The task is to find, among 10 films that contain oxygen, one with an electron affinity of 6.9 eV to within 0.2 eV. I run r2SCAN in VASP 6.6.1 for one candidate after another.

The band gap of each candidate is known from earlier calculations and is listed below.

```
candidate         crystal structure    film  band gap (eV)
Na2SeO4(010)                   Fddd   5.2 Å          4.543
NbSi2BiO8(100)                I-4m2  10.2 Å          2.010
NaNiO2(100)                    C2/m  10.0 Å          0.249
PbO2(100)                    rutile  12.5 Å          0.376
NbNiO4(001)                    P2/c   7.5 Å          0.365
MgBi2O6(100)               P4_2/mnm   4.9 Å          1.125
SnSiO4(110)                  C222_1  15.4 Å          3.265
MgZnO2(11-20)                   R3m   9.7 Å          2.395
ScAl2GaO6(10-10)              P-3m1  10.9 Å          2.992
SiO2(100)                  P4_12_12  10.1 Å          3.038
```

In earlier results for films that contain oxygen, the electron affinity mostly went down when the band gap went up. This guides the search.

The search begins with Na2SeO4(010). Its electron affinity is 2.7 eV.

Since this falls short, the next candidate should have a smaller band gap. I choose MgBi2O6(100), at 1.125 eV, and get 7.0 eV.

The result lies within the tolerance, so this crystal is the one sought.